To find a crystal among 10 crystals that contain aluminium with a formation energy of -1.175 eV/atom (within 0.100 eV/atom), I calculated candidates one at a time using SevenNet-l3i5 in SevenNet.

From earlier calculations, the mean nearest-neighbour distance of each candidate is already known:

<table>
<tr><th>candidate</th><th>structure</th><th>mean nearest-neighbour distance (Å)</th></tr>
<tr><td>Al2CdSnO6</td><td>P-6m2</td><td>2.0111</td></tr>
<tr><td>AlGaIn3P5</td><td>Cm</td><td>2.4404</td></tr>
<tr><td>NbAlO4</td><td>P2_1/c</td><td>1.8972</td></tr>
<tr><td>AlInSbN</td><td>R3m</td><td>2.1695</td></tr>
<tr><td>Al2TeC</td><td>R3m</td><td>2.1287</td></tr>
<tr><td>LiAl2Hg2</td><td>P4/nmm</td><td>2.7371</td></tr>
<tr><td>Al2Ga3As5</td><td>Cm</td><td>2.4865</td></tr>
<tr><td>Y2Sc3AlN6</td><td>P3m1</td><td>2.2667</td></tr>
<tr><td>Al2O3</td><td>C2/m</td><td>1.8035</td></tr>
<tr><td>Al4CO4</td><td>Cmc2_1</td><td>1.8181</td></tr>
</table>

Among crystals that contain aluminium, a larger mean nearest-neighbour distance mostly goes with a higher formation energy, at least in earlier results. That is a useful guide here.

A first run on AlInSbN yields 0.007 eV/atom. Too high. Moving to a smaller mean nearest-neighbour distance, the next candidate is Al2O3 at 1.8035 Å, giving -3.011 eV/atom. The last two results, joined by a straight line, reach the target at a mean nearest-neighbour distance of about 2.0262 Å. So next is Al2CdSnO6, with 2.0111 Å, giving -1.572 eV/atom. From a linear estimate, the target should be near a mean nearest-neighbour distance of 2.0684 Å. Among the remaining crystals, Al2TeC (2.1287 Å) is closest and gives -0.063 eV/atom. After four runs, I have to report no hit. The guiding rule, together with what the runs gave, puts the mean nearest-neighbour distance of the wanted crystal between 2.0111 Å and 2.1287 Å, with -1.175 eV/atom as the aim. No candidate left untried falls there. Nearest was Al2CdSnO6, with -1.572 eV/atom.